# Finding the biaxial strain in the (110) plane that gives BaNiPdAs2 (I-4m2) a target strain normal to the plane

Here we search for the biaxial strain in the (110) plane that brings the strain normal to the plane of BaNiPdAs2 (I-4m2) to 0.59 % within 0.10 %, using PBEsol in VASP. We can only run the calculation at the following settings: -1, -0.5, +0.5 and +1 %.

The starting run at −1 % comes out at 1.17 %. The value so far is too high. Since a crystal that is stretched in a plane usually gets thinner across it, the next run uses −0.5 %, which gives 0.59 %. This matches the target of 0.59 % within the tolerance, so the search stops after two runs.